### Searching crystals of three elements for a chosen minimum direct gap

Which of 12 crystals of three elements gives a minimum direct gap of 3.08 eV? We accept results within 0.10 eV. Calculations use r2SCAN in VASP, one candidate at a time. Before these calculations, all structures had been relaxed with PBEsol. Each candidate comes with a known mean atomic mass, shown here.

| candidate | structure | mean atomic mass (u) |
|---|---|---|
| TaAl3O7 | C222_1 | 33.99 |
| Ag3SbO3 | I-43m | 70.48 |
| AgBiF4 | Cmmm | 65.47 |
| Zr3GeO8 | I-42m | 39.52 |
| Al5SbAs4 | I-4m2 | 55.64 |
| In6WO12 | R-3 | 56.04 |
| K3TaO8 | I-42m | 35.52 |
| Si3Ge3N8 | Cc | 29.59 |
| HfSn3O8 | Cm | 55.22 |
| Na2PdH4 | I4/mmm | 22.35 |
| Ga2AsP | R3m | 61.34 |
| Nb2Cd2O7 | Fd-3m | 47.51 |

For crystals of three elements, earlier results link mean atomic mass and minimum direct gap. As the mean atomic mass rises, the minimum direct gap usually falls. The choice follows that link.

For In6WO12, the first candidate, we get 2.74 eV. The value falls short. HfSn3O8 has a lower mean atomic mass, namely 55.22 u. We calculate it and get 2.70 eV. HfSn3O8 went the wrong way. The mean atomic mass alone does not decide the outcome. Since the value is too low, we look for a lower mean atomic mass. Nb2Cd2O7 has 47.51 u. It gives 3.04 eV. This crystal matches the target within the tolerance. The search is done.